# Target volume per atom for Ti2NiPdSi4 (Pm): search over the strain along [001] under uniaxial stress

The question is at which strain along [001] under uniaxial stress the volume per atom of Ti2NiPdSi4 (Pm) reaches 14.34 Å³, within 0.01 Å³. It is answered by PET-OMat-S calculations in UPET 0.3.1. No settings other than 0, +1.2, +2.4 and +3.6 % are accessible for the runs.

A first run at +3.6 % gives 14.39 Å³. It is known that stretching a crystal usually gives it more volume. With the current value too high, the search was therefore moved to +2.4 %, which gave 14.38 Å³. The search is continued in the same direction, to +1.2 %. This gives 14.34 Å³. The target of 14.34 Å³ is reached within the tolerance. No further settings were tried.

The table below lists every run described above, in the order in which it was performed.

```
strain (%),volume per atom (Å³)
3.6,14.39
2.4,14.38
1.2,14.34
```